# Locating the share of Al replaced by Zn at which Al (hcp) attains a target density of states near the Fermi level

The target is a density of states near the Fermi level of 0.30 states/eV per atom ± 0.01 states/eV per atom for Al (hcp). The share of Al replaced by Zn is varied and each setting is evaluated with PBEsol in VASP. Calculations are available only at the following settings: 0, 25, 50, 75 and 100 %.

Starting at 50 %, the calculation returns 0.36 states/eV per atom. Too high. To determine the trend, a second run is made at 0 %, yielding 0.43 states/eV per atom. Taking the last two results as linear gives about 93 % for the target. The nearest available setting is 100 %, with 0.19 states/eV per atom.

The target lies between the results at 50 % and 100 %. The intermediate setting 75 % gives 0.31 states/eV per atom. The target of 0.30 states/eV per atom is thus reached within tolerance after four runs. An interpolated value of about 77.1 % corresponds to exactly 0.30 states/eV per atom.

The complete run sequence, in order of execution, is given below.

| share replaced (%) | DOS within 0.4 eV of the Fermi level (states/eV per atom) |
|---|---|
| 50 | 0.36 |
| 0 | 0.43 |
| 100 | 0.19 |
| 75 | 0.31 |